The question is which strain along [0001] under uniaxial stress brings the mean nearest-neighbour distance of InFeO3 (R32) to 2.079 Å, within 0.001 Å. Calculations with SevenNet-0 in SevenNet 0.13.0 answer it. The set of possible settings is limited to -1.5, 0, +1.5 and +3 %.

The search starts at 0 %. The result is 2.082 Å. So far the result is too high. Since stretching a crystal usually moves its atoms apart, the next setting is -1.5 %. It gave 2.079 Å. The value falls inside the tolerance. The search took two runs in all.